# Sifting through crystals that contain nitrogen for a given density

Which of 14 crystals that contain nitrogen has a density of 11.149 g/cm³, within 0.400 g/cm³? Calculations with vdW-DF-cx in Quantum ESPRESSO 7.5, one candidate at a time, can find out.

Known values of mean atomic mass for all candidates are collected below.

```
candidate            mean atomic mass (u)
ZrHgN2 (R-3m)                        80.0
RuWN2 (P3m1)                         78.2
Al4PN3 (Amm2)                        22.6
TaWN2 (P3m1)                         98.2
BN (P-6m2)                           12.4
B4PN3 (Amm2)                         14.5
ZrCdN2 (R-3m)                        57.9
WMoN2 (P3m1)                         77.0
Hf2Nb2PC2N (I4/mmm)                  76.5
Hf3TiN4 (Pm-3m)                      79.9
Zr3TiN4 (Pm-3m)                      47.2
HfNbCN (P4/mmm)                      74.4
ZnSiN2 (R3m)                         30.4
AlWN2 (P3m1)                         59.7
```

For crystals that contain nitrogen, earlier calculations suggest that the density is mostly higher when the mean atomic mass is higher. The choice of candidates follows that trend. First up is Zr3TiN4, with a result of 6.902 g/cm³. Since the value is below the target, Hf3TiN4 follows, its mean atomic mass of 79.9 u being higher. It returns 12.095 g/cm³. The last two points suggest, along a straight line, a mean atomic mass near 73.9 u. Among those left, HfNbCN is closest at 74.4 u, and its result is 10.904 g/cm³. That matches the target of 11.149 g/cm³, so this crystal is the one sought.